The strain along [0001] under uniaxial stress at which the volume per atom of ScNi5 (P6/mmm) reaches 12.798 Å³, within 0.007 Å³, was determined by calculations with PBE in VASP. Only -2.4, -1.6, -0.8 and 0 % are available as settings for these runs.

First, a run at −0.8 % was made, giving 12.845 Å³.
So far the value is too high. The next setting, −1.6 %, was picked on the side indicated by the fact that stretching a crystal usually gives it more volume, and it gave 12.796 Å³.
This agrees with the target of 12.798 Å³ within the tolerance. In total, two runs were made.